Search over strain along [010] under uniaxial stress for a target density of states near the Fermi level of ZrHfCo4Si4 (Cmmm)

Which strain along [010] under uniaxial stress gives ZrHfCo4Si4 (Cmmm) a density of states near the Fermi level of 0.505 states/eV per atom, within 0.004 states/eV per atom? Runs with PBE in VASP 6.6.1 settle it. Runs can be done only at -3, -1.5, 0, +1.5 and +3 %.

The run at 0 % comes first and returns 0.543 states/eV per atom. That is too high, and one run does not show which way to go, so a second run follows at -3 %: 0.616 states/eV per atom. The linear estimate from the last two runs is about +1.6 %, so the next run is at +1.5 %, the closest available setting: 0.517 states/eV per atom. The value moved toward the target without reaching it. Going further, to +3 %, gives 0.506 states/eV per atom. The result is close enough to 0.505 states/eV per atom, and the search ends here.